Selecting from crystals of four elements by formation energy

This section searches 13 crystals of four elements for a formation energy of -1.335 eV/atom, within 0.100 eV/atom. Each candidate is calculated in turn with PBEsol in Quantum ESPRESSO 7.5. The following table gives the mean nearest-neighbour distance of each candidate. The values come from earlier calculations.

\begin{tabular}{lrr}
\hline
candidate & structure & mean nearest-neighbour distance (Å) \\
\hline
Y2CuAgO4 & P-6m2 & 2.007 \\
Ba2CaB2O6 & C2/m & 1.720 \\
Si6GeCO16 & P-4 & 1.580 \\
CaZrAl2O6 & R32 & 1.933 \\
Sr2NbSbO6 & Pmm2 & 2.061 \\
Ti4AlGeC2 & P-6m2 & 2.270 \\
CsLaNi4As4 & C2/m & 2.496 \\
Cs2MnTlCl6 & Fm-3m & 2.700 \\
LaYAl2Se6 & R32 & 2.588 \\
Ca3HfTiO7 & I4mm & 2.060 \\
CrSbAsO6 & P312 & 2.004 \\
AlGaIn2Sb4 & I-42m & 2.705 \\
CsRbAs2O4 & Pmc2\_1 & 2.056 \\
\hline
\end{tabular}

Within crystals of four elements, the formation energy is mostly higher where the mean nearest-neighbour distance is larger. This rule from earlier results directs the search.

The search starts with CaZrAl2O6. The result is -3.163 eV/atom. The result is too low. So the search turns to a larger mean nearest-neighbour distance. The choice is LaYAl2Se6, at 2.588 Å. Its result is -1.251 eV/atom. This is within the tolerance. This crystal is the one sought.